Which of 11 crystals of four elements has a mean nearest-neighbour distance of 1.968 Å, within 0.030 Å? We calculate the mean nearest-neighbour distance one candidate at a time with PBE in VASP.

The mean atomic mass is already known for each candidate and is listed below.

```
candidate      structure  mean atomic mass (u)
Ga4In2As3N3           Cm                  64.6
Li2AlInI6          Fm-3m                  91.7
Sc2SiSnO7             Cm                  31.7
Ba3Mg2Hf3As10       Amm2                  97.0
ZrTi2GeO8            P-1                  32.3
ScAl2InN4           R-3m                  33.7
CeFeIrP2           I-4m2                  90.0
TiTa3Cr2C6            P3                  63.9
HfAl2PbO6            R32                  53.6
BaZnSbF           P4/nmm                  85.9
MnFeCoNi9           P4mm                  58.2
```

In earlier results for crystals of four elements, candidates with a higher mean atomic mass were mostly those with a larger mean nearest-neighbour distance. This informs which one we try next. We start with TiTa3Cr2C6, which gives 2.020 Å. The value is above the target. The next candidate should have a lower mean atomic mass. MnFeCoNi9 has 58.2 u, and it gives 2.488 Å. The result for MnFeCoNi9 breaks the rule of thumb, a reminder that the mean atomic mass is not the only factor. The search continues. To bring the value down, the search moves to a lower mean atomic mass and takes Sc2SiSnO7 (31.7 u), which gives 1.836 Å. A straight line through the last two results puts the target at a mean atomic mass of about 37.1 u. The closest remaining candidate is ScAl2InN4 (33.7 u), which gives 2.141 Å. The result is above the target. Next is ZrTi2GeO8, with a lower mean atomic mass of 32.3 u, giving 1.952 Å. The search ends here, since this crystal is the one that matches 1.968 Å.